Which of the 13 crystals that contain rubidium reaches a band gap of 7.2 eV, within 0.2 eV, follows from calculations with HSE06@PBE in GPAW 26.7.0, run for one candidate at a time. The calculations use crystal structures relaxed beforehand with another method, PBE. The following table lists the mean atomic mass of each candidate, which is already known.

```
candidate    structure  mean atomic mass (u)
RbAu3Se2         P-3m1                   139
CsRbMg2Br6       P-6m2                    75
Rb3KCl2F2           Pm                    51
Rb2SnPbI6       P4/mmm                   126
Cs4RbBr2F3      P4/mmm                    83
CsRbAu6S4           Cm                   127
Rb4Si2GeCS2         Cm                    55
CsRbLu2Se4          P1                   111
CsRbBr2           R-3m                    95
Rb2TaNbO6       P4/mmm                    54
RbLiSO4           P6_3                    27
RbAgGeF6          P3m1                    42
Rb2PtS2           Immm                    86
```

The search relies on a trend from earlier results for crystals that contain rubidium: where the mean atomic mass is higher, the band gap is mostly smaller. A calculation for Rb2SnPbI6, the first candidate, gives a band gap of 1.3 eV. Too low. A candidate with a lower mean atomic mass follows, namely RbLiSO4 at 27 u, and yields 7.1 eV. The crystal therefore fits the target, which ends the search.